Among 9 crystals of space group Cmc2_1, we look for one with a band gap of 4.20 eV, within 0.10 eV. The band gap is calculated for one candidate at a time with HSE06@PBE in GPAW. The crystal structures used here had been relaxed beforehand with a different method, PBE.

The mean atomic mass needs no new calculation, since it is known for every candidate. Here it is.

```
candidate  mean atomic mass (u)
K2PbO3                    55.57
NaGe2N3                   35.05
Mg2ZnO3                   27.00
Cs2PbO3                   86.84
SiAs2O5                   32.24
NbAlO4                    30.65
Rb2PbO3                   71.02
Si5Sn                     43.19
Si5Ge                     35.51
```

Previous results for crystals of space group Cmc2_1 point to a pattern. Those with a higher mean atomic mass tend to have a smaller band gap, and this pattern steers the search.

1. For Rb2PbO3, tried first, the band gap is 2.61 eV.
2. This is too low, so the next candidate should have a lower mean atomic mass: Si5Sn, with 43.19 u. It gives 0.77 eV.
3. With Si5Sn, the value went the wrong way despite the rule of thumb. Clearly the mean atomic mass is not the only factor, and the search continues. To bring the value up toward the target, we take Mg2ZnO3, with a lower mean atomic mass of 27.00 u. Its result is 4.16 eV.

This is close enough to the target of 4.20 eV, so this crystal is the one the search was looking for, found after three runs.